## Which biaxial strain in the (001) plane gives Si3Ge (P-4m2) the desired maximum zone-centre phonon frequency without LO shift

Target: a maximum zone-centre phonon frequency without LO shift of 495.54 cm⁻¹ for Si3Ge (P-4m2), within 1.00 cm⁻¹. Setting: biaxial strain in the (001) plane. Method: PET-OMat-S in UPET. Calculations are available only at -4.5, -3, -1.5 and 0 %.

We start at 0 %. This gives 480.43 cm⁻¹. The search began at an end of the available settings. That result falls short of the target. The next candidate is −3 %, on the only side left. It yields 496.21 cm⁻¹. At −3 %, the result is 496.21 cm⁻¹. This is within the tolerance. The search needed two runs. Interpolated, the setting for exactly 495.54 cm⁻¹ is about −2.87 %.